Which of 14 films with (10-10) faces has an electron affinity of 2.5 eV, within 0.1 eV? The electron affinity is calculated for one candidate at a time with PBEsol in GPAW.

Earlier calculations give the following values of mean nearest-neighbour distance for the candidates.

```
candidate              crystal structure                     film  mean nearest-neighbour distance (Å)
SiC(10-10)                     NiAs type                    4.9 Å                                1.972
MgTe(10-10)                     wurtzite                   15.8 Å                                2.750
CdS(10-10)                      wurtzite                    3.6 Å                                2.436
ZnSe(10-10)                     wurtzite                    3.5 Å                                2.367
KAgBr2(10-10)                      P-3m1                   14.7 Å                                2.901
CdTe(10-10)                     wurtzite                    7.9 Å                                2.739
ZnBe3Cd2Te3Se3(10-10)               P31m                    6.1 Å                                2.314
RbZnBr3(10-10)                  P6_3/mmc                   19.1 Å                                2.788
Na2LiBi(10-10)                         –   9 Å, Li at the surface                                2.868
Zn3TeS2(10-10)                         –  10 Å, Te at the surface                                2.338
GaAs(10-10)                     wurtzite                   10.4 Å                                2.432
SiGe5C6(10-10)                      P31m                    4.8 Å                                1.694
BaNaBi(10-10)                      P-62m                    7.4 Å                                3.287
Rb2LiRhCl6(10-10)                  P-3m1                   17.9 Å                                2.557
```

Earlier results for films with (10-10) faces show that those with a larger mean nearest-neighbour distance mostly have a smaller electron affinity. This guides the choice of candidates. The search begins with ZnSe(10-10), which gives 3.4 eV. This is too high, so a crystal with a larger mean nearest-neighbour distance comes next: RbZnBr3(10-10), whose mean nearest-neighbour distance is 2.788 Å. It gives 2.5 eV. With this crystal found, the search is complete after two runs.